In this example, the pressure is sought at which the lattice parameter c of In3Cu5O4 (Cm) reaches 10.255 Å, within 0.004 Å. The question is answered by calculations with r2SCAN in VASP. The choice of settings is limited, since a run can be set up only at 0, 1.5, 3, 4.5 and 6 GPa.

First, the calculation is run at 4.5 GPa, giving 10.227 Å.

So far the result is too low. It is known that pressure usually shortens the lattice parameters. Accordingly, 3 GPa is tried next, and 10.252 Å is obtained.

The required accuracy has been reached, and the search is finished with two runs.